**Share of Pt replaced by Pd and the volume per atom of Pt (fcc)**

The target was a volume per atom of 14.658 Å³, within 0.020 Å³, for Pt (fcc), to be reached by choosing the share of Pt replaced by Pd. The calculations were done with PBEsol in Quantum ESPRESSO 7.5. Only 0, 37.5, 50, 75 and 100 % were available as settings for the runs.

The first run, at 100 %, gave 14.597 Å³. Because the first run had already used an extreme setting and its value was too low, the search could only move in one direction. The next run used 50 %, which gave 14.734 Å³. A straight line through the last two runs reached the target at about 78 %. The nearest available setting was 75 %, which gave 14.659 Å³. Since this lay within the tolerance, the search was complete.